I want the strain along [110] under uniaxial stress at which Si (diamond) has a band gap of 0.222 eV, to within 0.030 eV. The runs are LDA calculations in CP2K. I can only run the calculations at 0, +1.5, +3 and +4.5 %.

First run at 0 %: 0.519 eV.

Result of the first run too high, and that run used the extreme setting at its end of the range. So I can only move one way. +1.5 % gives 0.379 eV.

From a straight line through the last two runs the target should lie at about +3.2 %. At +3 %, the closest I can use, I get 0.212 eV.

That is inside the tolerance, and I need no further runs.